The search covers 12 crystals of space group P-3m1. For each candidate, VASP calculates the minimum direct gap with r2SCAN. The target is 1.9 eV, with a tolerance of 0.2 eV. PBE was used for an earlier relaxation of the crystal structures.

The following table lists the mean atomic mass of the candidates, which is already known.

| candidate | mean atomic mass (u) |
|---|---|
| Sr2H3I | 50.9 |
| LuYO3 | 62.4 |
| BaCd2As2 | 102.4 |
| K5LiF6 | 26.4 |
| LuScGa2O6 | 45.5 |
| Rb4AuRhC4 | 69.0 |
| CaMg2Sb2 | 66.4 |
| LiAg5F6 | 55.0 |
| HfSiO4 | 45.1 |
| Zr2HfO6 | 50.8 |
| LuYAl2O6 | 41.4 |
| Li2HfN2 | 44.1 |

In earlier results for crystals of space group P-3m1, the mean atomic mass and the minimum direct gap mostly move in opposite directions. Candidates with a higher mean atomic mass are therefore expected to have a smaller minimum direct gap. This guides the choice.

The search begins with Sr2H3I, which gives a minimum direct gap of 3.2 eV.

The target is lower than this result. The next choice is LuYO3, whose mean atomic mass is higher, at 62.4 u. It gives 4.9 eV.

For LuYO3, the value went the wrong way. The mean atomic mass alone does not determine the result. The search goes on. Since the value is too high, the next crystal needs a higher mean atomic mass. BaCd2As2 has a mean atomic mass of 102.4 u. Its calculated value is 0.7 eV.

The target is higher than this result. The next choice is Rb4AuRhC4, whose mean atomic mass is lower, at 69.0 u. It gives 0.7 eV.

Since the value is too low, the next crystal needs a lower mean atomic mass. CaMg2Sb2 has a mean atomic mass of 66.4 u. Its calculated value is 1.9 eV.

This crystal is the one that was looked for. The search ends here.